I want to find the biaxial strain in the (001) plane at which SiSn7 (Cm) has a strain normal to the plane of −0.59 %, to within 0.10 %. The runs use PBEsol in SIESTA. For reference, the settings that can be run are -1.5, -0.75, +0.75 and +1.5 %. Values in between cannot be computed directly.

First run: at −0.75 %, the value is 0.61 %. The value so far is too high. Since a crystal that is stretched in a plane usually gets thinner across it, the next run moves to +1.5 %, which gives −1.22 %.

The straight line through the two latest points crosses the target at roughly +0.73 %. At +0.75 %, the nearest setting, the value is −0.61 %. This lies within the tolerance of the target, so the search ends here.